Using GPAW with r2SCAN, the workflow calculates the minimum direct gap of 10 crystals of space group C2/m one by one until it finds a value of 1.164 eV, within 0.050 eV. The table below lists the formation energy of each candidate, as known from earlier calculations.

```
candidate  formation energy (eV/atom)
Ge4TeSeS2                       -0.09
YScN2                           -2.03
Hg2Pb3Se5                       -0.45
CdCu2SnO4                       -1.17
ZrTiSe4                         -1.26
TlAg3Se2                        -0.22
CdPb3Se4                        -0.66
Nb2O5                           -2.93
Sc5AlN6                         -2.00
LaSc4InN6                       -1.58
```

Earlier results for crystals of space group C2/m indicate that a higher formation energy mostly goes with a smaller minimum direct gap, and the workflow uses this to choose among the candidates. For LaSc4InN6, the first crystal calculated, the minimum direct gap is 1.801 eV. This is too high, so the next candidate should have a higher formation energy. The choice is CdPb3Se4, whose formation energy is -0.66 eV/atom, and it gives 1.144 eV. The result matches the target of 1.164 eV within the tolerance, so the search stops with this crystal.